The task was to determine at which biaxial strain in the (100) plane MgZn3O4 (I-42m) has a maximum zone-centre phonon frequency without LO shift of 543 cm⁻¹ to within 1 cm⁻¹. I answered it with PET-OMat-S+D3(BJ) runs in UPET. Only the settings -3, -1.5, 0, +1.5 and +3 % are open to me for calculations.

The first run, at 0 %, gave 539 cm⁻¹. With the value too low and only one run done, I chose -1.5 % as a probe. It gave 546 cm⁻¹. This search stops without a setting that meets the tolerance. The target of 543 cm⁻¹ falls between the results of the adjacent settings -1.5 % and 0 %, and neither is close enough. The best available is -1.5 %, which gave 546 cm⁻¹. A linear estimate between them places the target at about -0.9 %.